Calculations with PET-MAD-S 1.6 in UPET 0.3.1 serve to find the biaxial strain in the (001) plane that brings the volume per atom of ScInN2 (C2/m) to 11.57 Å³, to within 0.03 Å³. Calculations are available only at -2, -1, 0, +1 and +2 %, so the answer must be chosen from these settings.

At +1 %, the starting point, the result is 12.09 Å³. It is known that stretching a crystal usually gives it more volume. The present value is too high, so the search moves to 0 % and obtains 11.92 Å³. The last two points, joined by a straight line, meet the target at roughly -2.1 %. The closest available setting is -2 %, with a result of 11.59 Å³. This agrees with the target of 11.57 Å³ within the tolerance, so the search ends after three runs.